Which of 9 crystals of space group C2/m that contain tin has a density of 8.640 g/cm³, within 0.090 g/cm³? To find out, we run PBE calculations in Quantum ESPRESSO, one candidate per run.

Here is the mean atomic mass of each candidate, which is already known:

| candidate | mean atomic mass (u) |
|---|---|
| Mg2GeSn2O8 | 37 |
| In4Sn | 116 |
| Y2AlGe2Sn | 78 |
| Sn2Pb3S5 | 102 |
| Ge3Sn4 | 99 |
| Mg3Sn2PbSe6 | 83 |
| Zr2TiSnS8 | 50 |
| SiGeSn2 | 85 |
| In2AuSn2 | 133 |

Earlier results for crystals of space group C2/m that contain tin show that those with a higher mean atomic mass mostly have a higher density, so we use that to choose.

Starting with Mg3Sn2PbSe6, we get a density of 5.514 g/cm³. This undershoots. The search turns to In2AuSn2, whose mean atomic mass is higher at 133 u. The result is 8.584 g/cm³. So this is the crystal we were looking for.